Target for BaPbF6 (R-3m): a mean nearest-neighbour distance of 2.165 Å, within 0.001 Å. I change the biaxial strain in the (0001) plane and calculate each setting with PBEsol in VASP. My runs have to be done at one of -0.8, 0, +0.8 and +1.6 %.

First setting tried: 0 %. Result: 2.170 Å. Result is too high. From physics, stretching a crystal usually moves its atoms apart. Next I ran −0.8 %, and it gave 2.165 Å. That matches 2.165 Å within tolerance. Done.